Which biaxial strain in the (0001) plane gives GaAlP2 (R3m) a band gap of 1.125 eV, to within 0.020 eV? This is determined by calculations with PBEsol in VASP. Runs are possible at -3.6, -2.4, -1.2 and 0 % only.

The first run, at 0 %, gives 1.393 eV. Because the first run sat at the edge of the range and its value was too high, the search can only move in one direction. −1.2 % is next and yields 1.283 eV. The last two results, joined by a straight line, reach the target at about −2.9 %. At −2.4 %, the nearest available setting, the result is 1.135 eV. This is within the tolerance, and the search ends after three runs.

All runs described above are listed below in the order in which they were made.

```
strain (%),band gap (eV)
0,1.393
-1.2,1.283
-2.4,1.135
```